Using PET-OMat-S in UPET, we look for the biaxial strain in the (0001) plane that brings the mean nearest-neighbour distance of MgZn7Se2S6 (P3m1) to 2.3981 Å, within 0.0020 Å. Now, runs can be done at -3, -1.5, 0, +1.5 and +3 %, but not at any other setting.

We start at 0 %, which gives 2.3784 Å. What we have so far is too low. Physics helps here: stretching a crystal usually moves its atoms apart. Following that, the next setting is +1.5 %, and it gives 2.3882 Å. Drawing a straight line through the last two points puts the target near +3.0 %, so we go to +3 %, the closest available setting, and get 2.3971 Å. That is within the tolerance of the target, so the search stops here.